We want to find the biaxial strain in the (001) plane at which CeCuAgGe2 (I-4m2) has a strain normal to the plane of -0.793 %, give or take 0.090 %. To get there we run PET-OMat-S calculations in UPET. The list of possible settings is short: -1, -0.5, +0.5 and +1 %. Nothing outside that list can be run.

A first run at +0.5 % gives -0.459 %.

The value so far is too high. We know that a crystal that is stretched in a plane usually gets thinner across it, so the next setting should be on the side this points to. That is +1 %, and it gives -0.849 %. So +1 % does it, with -0.849 %. We got there in two runs.